The question is which biaxial strain in the (001) plane brings the maximum atomic spin moment of MnFe2Ni3 (P4/mmm) to 2.552 μB, within 0.005 μB. Calculations with PBE in FLEUR answer it. Before these calculations, each structure was relaxed with PBEsol. The available settings are -1, -0.5, 0, +0.5 and +1 %. No others can be run.

The search starts at 0 %. The result is 2.528 μB. This undershoots the target. A second setting, −0.5 %, tests the direction. The result is 2.505 μB.

Fitting a straight line to the last two points puts the target at about +0.52 %. The run at +0.5 %, the nearest option, gives 2.552 μB. This meets the target of 2.552 μB within the tolerance. The search stops after three runs.